# Finding the strain along [110] under uniaxial stress that gives AlN (rock salt) a target band gap

Which strain along [110] under uniaxial stress brings the band gap of AlN (rock salt) to 6.61 eV, within 0.01 eV? The answer is sought with HSE12 in VASP. Calculations are available only at the following settings: -3, -2, -1 and 0 %.

At 0 %, the result is 6.64 eV. Starting at an extreme setting gave a value above the target. The remaining candidates therefore all lie on one side, and -1 % is tried next. The result is 6.63 eV. From the last two runs, a linear estimate gives about -3.0 %. The closest available setting, -3 %, yields 6.47 eV. The results at -3 % and -1 % enclose the target. A run at -2 % gives 6.57 eV. Neither -2 % nor -1 % gives a result within the tolerance, although the target of 6.61 eV falls between them and no setting lies in between. Of the two, -1 % comes closer, with 6.63 eV. A straight line through both results meets the target at roughly -1.3 %.